# Tuning the volume per atom of GaN (wurtzite) through the pressure

We searched for the pressure that gave GaN (wurtzite) a volume per atom of 11.091 Å³, within 0.020 Å³. The calculations used Stillinger-Weber in LAMMPS. The available settings were 0, 2.5, 5 and 7.5 GPa. No others could be used.

The search began at 0 GPa, which gave 11.484 Å³. So far the result was too high. It is known that pressure lowers the volume per atom. That pointed to 5 GPa as the next setting. The run gave 11.216 Å³. From the last two runs, a straight line gave about 7.3 GPa. We took 7.5 GPa, the closest available. It gave 11.090 Å³. This lay within the tolerance of the target, so we stopped.